Using VASP with PBEsol, we search for the strain along [0001] under uniaxial stress at which the volume per atom of Li2NbSbO6 (R-3) equals 10.515 Å³ to within 0.004 Å³. We are restricted here to a fixed set of settings, namely -0.75, 0, +0.75 and +1.5 %.

The first run, at +0.75 %, gives 10.541 Å³. The result is too high. Physics helps with the next choice here: stretching a crystal usually gives it more volume. Following this, we move to -0.75 %, which gives 10.486 Å³.

A straight line through the last two runs reaches the target at about +0.04 %. The nearest setting available is 0 %, which gives 10.515 Å³. Since this falls within the tolerance, the search ends after three runs.